The share of Tl replaced by Cd at which the lattice parameter c of CaTl (CsCl type) reaches 6.61 Å, within 0.01 Å, is determined from calculations with PBEsol in Quantum ESPRESSO 7.5. Runs are possible at 0, 33.3, 66.7 and 100 % only, and no other settings were considered.

The search is started at 66.7 %, which yields 6.56 Å. A second run is required because the first value lies below the target and a single point does not indicate the direction. At 0 %, 6.61 Å is obtained. This is within the tolerance of the target, 6.61 Å, and the search was ended after two runs.